At which pressure does the minimum direct gap of Si3Ge5 (P3m1) reach 0.456 eV, within 0.010 eV? This is answered here by calculations with PBE in GPAW 26.7.0. Calculations are available only at the following settings: 0, 2, 4 and 6 GPa.

We begin at 4 GPa, where the calculation gives 0.399 eV.

The value falls short of the target, but from one run the direction cannot be known. A second run at 0 GPa gives 0.257 eV.

Drawing a straight line through the last two points gives about 5.6 GPa for the target. The nearest setting we can use is 6 GPa. It gives 0.458 eV.

Since this lies within the tolerance, the search is finished.